Sought is a crystal among 10 crystals of space group Pm whose effective hole mass lies within 0.04 mₑ of 0.56 mₑ. Calculations use PBE in SIESTA, one candidate after another.

For each candidate, earlier calculations provide the minimum direct gap:

| candidate | minimum direct gap (eV) |
|---|---|
| Ga3InP4 | 0.875 |
| Zn3CdTe3S | 0.891 |
| Zn3GeTeSe2S | 1.367 |
| TiWO5 | 1.587 |
| MgZn3SeS3 | 2.034 |
| Al2GaInN4 | 1.674 |
| MgZnO2 | 1.809 |
| CaZn3O4 | 1.452 |
| BaCdSeO | 0.417 |
| La2Y2N3F3 | 2.455 |

To choose the next candidate, use the trend seen earlier for crystals of space group Pm: those with a larger minimum direct gap mostly have a larger effective hole mass.

First comes Ga3InP4. Its effective hole mass is 0.20 mₑ. Too low. Next is Zn3GeTeSe2S, chosen for its larger minimum direct gap of 1.367 eV, and it gives 0.56 mₑ. Match found. The search is complete after two runs.